It is to be found which of 13 crystals that contain titanium reaches a Debye temperature of 551.34 K to within 20.00 K. For this, PET-OMAD-S calculations in UPET 0.3.1 are run on one candidate at a time. The table below lists the known mean atomic mass of each candidate.

<table>
<tr><th>candidate</th><th>structure</th><th>mean atomic mass (u)</th></tr>
<tr><td>TiAs</td><td>rock salt</td><td>61</td></tr>
<tr><td>ZrTiCN</td><td>P4/mmm</td><td>41</td></tr>
<tr><td>Ti2TaVMo2</td><td>Pmma</td><td>87</td></tr>
<tr><td>TiMoN</td><td>I-4m2</td><td>53</td></tr>
<tr><td>TiVB2</td><td>Amm2</td><td>30</td></tr>
<tr><td>Ti5NbC3</td><td>P31m</td><td>41</td></tr>
<tr><td>Ti2Zn5Rh</td><td>I4/mmm</td><td>66</td></tr>
<tr><td>ZrTiSiGe</td><td>Pmmm</td><td>60</td></tr>
<tr><td>TiMo3N4</td><td>P-6m2</td><td>49</td></tr>
<tr><td>Ti2SiGe</td><td>Immm</td><td>49</td></tr>
<tr><td>TiN</td><td>rock salt</td><td>31</td></tr>
<tr><td>ZrTiVN3</td><td>P-3m1</td><td>39</td></tr>
<tr><td>TiAlN2</td><td>P4/mmm</td><td>26</td></tr>
</table>

For crystals that contain titanium, it is known from earlier results that a higher mean atomic mass mostly goes with a lower Debye temperature. Candidates are chosen with this in mind.

1. A first calculation was made for TiAlN2, giving 971.01 K.
2. Since the result was too high, TiMoN was chosen next for its higher mean atomic mass of 53 u. A value of 547.00 K was obtained.

This is the crystal that was looked for, and no further candidates are examined. In total, two runs were required.